The pressure at which the maximum zone-centre phonon frequency without LO shift of GaBPN (P3m1) reaches 912.0 cm⁻¹, within 4.0 cm⁻¹, was determined from PBE calculations performed with Quantum ESPRESSO 7.5. The search is limited to the values 0, 5, 10 and 15 GPa, at which calculations can be performed.

At 0 GPa, a value of 858.5 cm⁻¹ was obtained. The first run was performed at an end of the range of settings and fell short of the target. The remaining candidates therefore lay on one side only, and the calculation was repeated with 10 GPa, giving 913.5 cm⁻¹. This result agrees with the target within the tolerance, so that no further runs were required.